Finding the biaxial strain in the (10-10) plane at which La2SO2 (P-3m1) reaches a target volume per atom

At which biaxial strain in the (10-10) plane does the volume per atom of La2SO2 (P-3m1) reach 19.65 Å³, within 0.04 Å³? This question is answered by calculations with SevenNet-0 in SevenNet 0.13.0. Each run must use one of the following settings: -1.2, 0, +1.2 and +2.4 %.

A first calculation is made at 0 %. The result is 19.92 Å³.

The value obtained so far is too high. Since stretching a crystal usually gives it more volume, the next run uses -1.2 %, which gives 19.65 Å³. This result lies within the tolerance of the target, and the search ends here.